### Screening of crystals that contain tin for a specified transverse speed of sound

Among 9 crystals that contain tin, the crystal with a transverse speed of sound of 2.52 km/s, within 0.07 km/s, was searched for by calculating candidates individually with PET-OMAD-S in UPET.

The candidates and their known mean atomic masses are listed in the table below.

```
candidate    structure  mean atomic mass (u)
Pd8Ge4Sn3Pb         Cm                   107
ZnSnAsP             Cc                    72
Zn2GeSnAs4          Pc                    78
Pd6SnPb          Fm-3m                   121
SrMg2InSn         I4mm                    74
SnPb2S3          P-3m1                   105
GeSn              P2_1                    96
Si4GeSnPbC5         Cm                    48
Si9Sn              I-4                    37
```

Earlier data for crystals that contain tin suggest that the mean atomic mass and the transverse speed of sound vary in opposite directions: where the mean atomic mass is higher, the transverse speed of sound is mostly lower. The choice of candidates followed this pattern.

1. For the first candidate, GeSn, the calculation gave 1.95 km/s.
2. The result lies below the target. The next candidate, ZnSnAsP, has a lower mean atomic mass (72 u) and gave 2.51 km/s.

As the value lies within the tolerance, this is the crystal sought, found after two runs.